For Au2S (Pn-3m), the pressure giving a band gap of 2.323 eV within 0.020 eV is located with r2SCAN calculations in VASP 6.6.1. All crystal structures were relaxed beforehand with PBEsol. Runs exist for 0, 1.5, 3 and 6 GPa and for no other setting.

At 1.5 GPa, the first run yields 2.353 eV. This exceeds the target, and a single point does not show which way to move. A run at 0 GPa gives 2.433 eV.

Since the last step went the wrong way, 6 GPa, on the other side, comes next and gives 2.140 eV. Since the target falls between the results at 1.5 GPa and 6 GPa, we run at 3 GPa, which lies between them, and obtain 2.278 eV. Neither 1.5 GPa nor 3 GPa, which are neighbours among the available settings, gives a result within tolerance, although the target 2.323 eV lies between their results. Of the two, 1.5 GPa is closer, with 2.353 eV. A linear estimate places the target at about 2.1 GPa.